**Searching among crystals that contain tin for a wanted transverse speed of sound**

Target: a transverse speed of sound of 2.117 km/s, with a tolerance of 0.070 km/s. Candidates: 13 crystals that contain tin. Each is calculated in turn with PET-OMat-S in UPET.

The mean atomic masses of all candidates are available beforehand and listed here:

```
candidate	mean atomic mass (u)
HfSi2GeSn2N8 (Pm)	47
Sn3PbSe4 (Pm-3m)	110
Sc2Ag2Sn (P4/mbm)	85
Co3Cu2AgSn2 (Pmm2)	81
TiVCo4Sn2 (P4/nmm)	71
Ni3CuAu2Sn6 (P-3m1)	112
PbSnS2 (P4/mmm)	98
CaHgSn2 (P4/mmm)	120
Si4SnC5 (R3m)	29
Mn2CoCuGeSn (P3m1)	71
CsSnI2Cl (P4/mmm)	108
Sn2Pb3Se3S2 (Cm)	116
Ag12Sn3Sb (Pmm2)	111
```

For crystals that contain tin, earlier results show that the transverse speed of sound is mostly lower where the mean atomic mass is higher. We let this guide the search.

First up is Sn2Pb3Se3S2, which gives 1.517 km/s. Because the result is too low, PbSnS2 is calculated next. Its mean atomic mass of 98 u is lower, and it yields 2.055 km/s. This crystal meets the target, and the search ends after two runs.